**Setting the volume per atom of Fe4Ni2PdPt (Pmm2) by biaxial strain in the (100) plane**

Using VASP at the PBEsol level, we searched for the biaxial strain in the (100) plane giving Fe4Ni2PdPt (Pmm2) a volume per atom of 11.671 Å³, within 0.020 Å³. Calculations can only be run at the following settings: -4.5, -3, -1.5 and 0 %.

At 0 % the result is 12.111 Å³. At this stage the value is too high. Given that stretching a crystal usually gives it more volume, the next setting is -3 %, at 11.830 Å³.

The last two points, joined by a straight line, meet the target at about -4.7 %. We used -4.5 %, the nearest setting, which gives 11.666 Å³. Close enough to 11.671 Å³, so the search is complete.